Which of the films with (0001) faces that contain nickel has the wanted work function

Among 8 films with (0001) faces that contain nickel, one with a work function of 4.15 eV, within 0.05 eV, is wanted. Calculations with PBE in VASP treat one candidate at a time.

The following table gives the mean nearest-neighbour distance of the candidates. The values come from earlier calculations.

```
candidate	crystal structure	film	mean nearest-neighbour distance (Å)
Al3Ni2(0001)	P-3m1	9.8 Å	2.4264
NiPtRe6(0001)	–	9 Å, Pt at the surface	2.6099
NiRe3(0001)	P6_3/mmc	8.7 Å	2.5905
NiPdIr(0001)	–	13 Å, Pd at the surface	2.5912
Fe2Ni2W(0001)	–	8 Å, W at the surface	2.3529
Fe2Ni9Pt(0001)	P-3m1	6.2 Å	2.5189
Fe2Ni(0001)	P-3m1	4.9 Å	2.3623
Ga3Ni2(0001)	P-3m1	9.8 Å	2.4463
```

For films with (0001) faces that contain nickel, previous results link the two properties. A larger mean nearest-neighbour distance usually comes with a larger work function. This guides the choice.

The search starts with Fe2Ni9Pt(0001). The result is 5.05 eV. The result exceeds the target. We therefore turn to Fe2Ni2W(0001), whose mean nearest-neighbour distance of 2.3529 Å is smaller. Its value is 3.71 eV. The straight line through the previous two results points to a mean nearest-neighbour distance of about 2.4074 Å. The nearest candidate left is Al3Ni2(0001), whose mean nearest-neighbour distance is 2.4264 Å. The result is 4.04 eV. By a linear estimate from the last two results, the target corresponds to a mean nearest-neighbour distance near 2.4509 Å. The closest remaining candidate is Ga3Ni2(0001) (2.4463 Å), which yields 4.28 eV. The search ends without a match. On the results so far and the rule that guided the search, the wanted crystal should have a mean nearest-neighbour distance between 2.4264 Å and 2.4463 Å. None of the untried candidates lies in that range. The closest result was that of Al3Ni2(0001), at 4.04 eV.